For HfTi2Pb3O9 (Cmmm), which pressure gives a lattice parameter a of 5.595 Å, within 0.004 Å? Each run is a MACE-MPA-0+D3(BJ) calculation in MACE. Runs can be made only at 0, 2, 4, 6 and 8 GPa. Settings in between cannot be run.

First run: 0 GPa, giving 5.682 Å. Because pressure usually shortens the lattice parameters and the current value is too high, the next setting to try is 2 GPa. This yields 5.659 Å. By a linear estimate the target lies near 7.6 GPa. The nearest setting available is 8 GPa. Result: 5.598 Å. This lies within the tolerance. The search ends.

All runs are collected below. They appear in the order in which they were made.

```
pressure (GPa)  a (Å)
0               5.682
2               5.659
8               5.598
```